My goal was a net spin moment per atom of 0.887 μB for MnAlGe (P4/nmm), within 0.020 μB, by adjusting the thickness of a film with (100) faces. I did the calculations in VASP at the r2SCAN level. All structures had been relaxed with PBEsol first, and I used them as they were. Any run I do has to be at one of 3.8, 5.8, 7.7 and 9.6 Å, as no other settings are possible.

My first run, at 7.7 Å, gave 0.954 μB.

That is too high, and from one run I couldn't tell which way to go, so I tried 9.6 Å next. It gave 0.889 μB. This is close enough to 0.887 μB, and the search ended with that run.